This problem asks for the biaxial strain in the (001) plane that brings the volume per atom of NiPd2PtSi4 (Pm) to 14.24 Å³, within 0.03 Å³. Each run is a MACE-MPA-0 calculation in MACE 0.3.16. Only the settings -2, -1, 0, +1 and +2 % are available for the runs.

A first run is made at +2 %. It gives 14.52 Å³.

With the value too high, the choice of the next setting follows from physics: stretching a crystal usually gives it more volume. The run at 0 % gives 14.24 Å³. This lies within the tolerance of the target value, and no further runs are needed.